## Finding a crystal with a set lattice parameter a among crystals of space group I4/mcm that contain oxygen

Target: a lattice parameter a of 5.26 Å, within 0.02 Å. Candidates: 8 crystals of space group I4/mcm that contain oxygen. Each is calculated in turn with vdW-DF-cx in SIESTA. The table lists the known mean atomic mass of each candidate.

| candidate | mean atomic mass (u) |
|---|---|
| LuYO3 | 62 |
| YAlO3 | 33 |
| LaAlO3 | 43 |
| AlGaO3 | 29 |
| LaLuO3 | 72 |
| LuScO3 | 54 |
| LuAlO3 | 50 |
| AlInO3 | 38 |

For crystals of space group I4/mcm that contain oxygen, earlier results link the mean atomic mass to the lattice parameter a. A higher mean atomic mass mostly means a larger lattice parameter a. Candidates are chosen accordingly.

The first calculation is for LuScO3. The result is 5.71 Å. The last result is too high. A crystal with a lower mean atomic mass is next. This is YAlO3, with a mean atomic mass of 33 u. It gives 5.21 Å. Linear estimate: mean atomic mass of about 35 u. Nearest remaining candidate: AlInO3, at 38 u. Result: 5.27 Å. The tolerance is met. This crystal is the result of the search.